We look for the strain along [010] under uniaxial stress at which Ga3In5Te3Se5 (Cm) has a volume per atom of 28.620 Å³. A result within 0.020 Å³ of this counts as a match. All runs use LDA in CP2K. We cannot choose any setting we like here. The only ones we can run are -3, -2, -1 and 0 %.

To start, we run the calculation at 0 %. It gives 28.744 Å³.

The value so far is too high. We know that stretching a crystal usually gives it more volume, so the next setting should lie on the side this points to. We try -1 %, which gives 28.615 Å³.

Because this is within the tolerance, the search is finished after two runs.